**Screening films with (001) faces that contain niobium by their work function**

We wish to identify which of 11 films with (001) faces that contain niobium comes within 0.050 eV of a work function of 3.671 eV. Each candidate is calculated separately in Quantum ESPRESSO with PBEsol. The table below lists the mean nearest-neighbour distance of each candidate, as known from earlier calculations.

```
candidate,crystal structure,film,mean nearest-neighbour distance (Å)
Nb3Al4W3Si8(001),–,"12 Å, Al at the surface",2.616
Ti3Nb2N5(001),Immm,22.8 Å,2.094
Nb3Hg2(001),–,"8 Å, Hg at the surface",2.859
Hf2NbN3(001),Immm,19.0 Å,2.194
Nb2W4Mo3(001),–,"14 Å, Nb at the surface",2.706
Nb3CN2(001),Immm,9.4 Å,2.123
Nb3Zn2(001),–,"8 Å, Zn at the surface",2.780
NbSi2(001),I4/mmm,12.3 Å,2.567
Nb(001),bcc,11.4 Å,2.768
Ti3Nb2C5(001),–,"11 Å, Nb at the surface",2.080
NbAl2(001),–,"12 Å, Nb at the surface",2.810
```

Earlier results for films with (001) faces that contain niobium show that those with a larger mean nearest-neighbour distance mostly have a larger work function. We use this trend to guide our choice. A first calculation is made for Nb3Hg2(001). The result is 4.651 eV. Because this is too high, the next run is for Hf2NbN3(001), a crystal with a smaller mean nearest-neighbour distance (2.194 Å). It yields 3.668 eV. Its value matches the target of 3.671 eV within the tolerance, so this crystal is the one we sought.